## A wanted shear modulus and where to find it among crystals of four elements

Our task is to find, among 10 crystals of four elements, a crystal with a shear modulus of 17 GPa, within 4 GPa. Each candidate is calculated in turn with r2SCAN+D3(BJ)-ATM, using the unnamed code.

Each candidate's mean nearest-neighbour distance is already available from earlier calculations, and the table below sets these values out.

| candidate | structure | mean nearest-neighbour distance (Å) |
|---|---|---|
| YScInN3 | Imm2 | 2.29 |
| GaBPN | P3m1 | 1.77 |
| NbReMoS6 | Cm | 2.40 |
| KBa4Sb3O | I4/mcm | 2.86 |
| BaAg2GeSe4 | I222 | 2.55 |
| Ba2NbAlO6 | P4/mmm | 2.13 |
| AlGaAsP | I2_12_12_1 | 2.38 |
| MgZnSeS | P3m1 | 2.39 |
| Mg3ZnSn2O8 | R-3m | 2.00 |
| WMoSe2S2 | P-6m2 | 2.47 |

Our choice is guided by earlier results for crystals of four elements, in which a larger mean nearest-neighbour distance mostly went along with a lower shear modulus.

1. For the first candidate, WMoSe2S2, the shear modulus comes to 37 GPa.
2. Since the result is too high, BaAg2GeSe4 comes next. Its mean nearest-neighbour distance of 2.55 Å is larger. The calculation gives 16 GPa.

The result lies close enough to the target of 17 GPa, and this crystal is therefore the one sought.